### The strain along [100] under uniaxial stress at which PtRhPb4 (Cmme) reaches the wanted density

To find the strain along [100] under uniaxial stress at which PtRhPb4 (Cmme) has a density of 13.126 g/cm³ (within 0.008 g/cm³), I did a series of PBE runs with VASP. I should mention that I'm limited to -1, 0, +1 and +2 %, and runs at any other setting aren't possible.

Starting at 0 %, I obtained 13.152 g/cm³.

Because stretching a crystal usually lowers its density, a value that is too high tells you which side of the range to search. I therefore went to +1 % and got 13.111 g/cm³.

So the search ends without a match. The target, 13.126 g/cm³, falls between the results for the neighbouring settings 0 % and +1 %, and neither is within the tolerance. The closest result is 13.111 g/cm³, for +1 %. On a straight line between the two, the target would be met at about +0.6 %.